The task is to find a crystal with a minimum direct gap of 0.642 eV, within 0.100 eV. There are 11 crystals of space group Cmmm that contain nitrogen to choose from. We calculate them one by one with PBEsol in VASP.

For each candidate, earlier calculations provide the volume per atom. The following table collects them.

| candidate | volume per atom (Å³) |
|---|---|
| GaInN2 | 11.049 |
| YScAlN3 | 11.625 |
| Y2ScAlN4 | 12.405 |
| Al7GaN8 | 8.422 |
| Y3GaN4 | 13.323 |
| ScAlIn2N4 | 11.267 |
| YScGaN3 | 11.926 |
| Sc3InN4 | 11.550 |
| YSc2InN4 | 12.364 |
| YAl7N8 | 9.130 |
| YAlIn2N4 | 11.911 |

We choose the next candidate with a rule from earlier results. For crystals of space group Cmmm that contain nitrogen, the minimum direct gap is mostly smaller when the volume per atom is larger.

First we calculate Y2ScAlN4. Its minimum direct gap is 0.303 eV. This lies below the target. So we move to a smaller volume per atom. YScGaN3 has 11.926 Å³ and gives 0.497 eV. A linear estimate through the two most recent results gives a volume per atom of about 11.568 Å³. Of the candidates still available, Sc3InN4 lies nearest at 11.550 Å³, and its result is 0.680 eV. This is the crystal we want. It took three runs to find it.